### Search over share of O replaced by S for a target gap between filled and empty levels of Ca3SiO (Imma)

The gap between filled and empty levels of Ca3SiO (Imma) should reach 0.632 eV within 0.030 eV. The share of O replaced by S is varied to find the point. Method: HSE06, program: VASP 6.6.1. The choice is limited to 0, 8.33, 12.5 and 25 %. Runs at other settings are not possible.

At 25 %, the first calculation gives 1.125 eV.
An extreme setting was used for the first run. The value it gave was too high. The search can only move one way from there. 12.5 % came next. It gave 0.816 eV.
By a straight line through the last two results, the target lies near 5.1 %. 8.33 % is the closest setting available. It yields 0.787 eV.
The change was in the right direction. A further step to 0 % gives 0.617 eV.
This is within the tolerance. The search ends here.

Each run from the steps above is listed here. The order is the order of the runs.

```
share replaced (%)  gap between filled and empty levels (eV)
25                                                     1.125
12.5                                                   0.816
8.33                                                   0.787
0                                                      0.617
```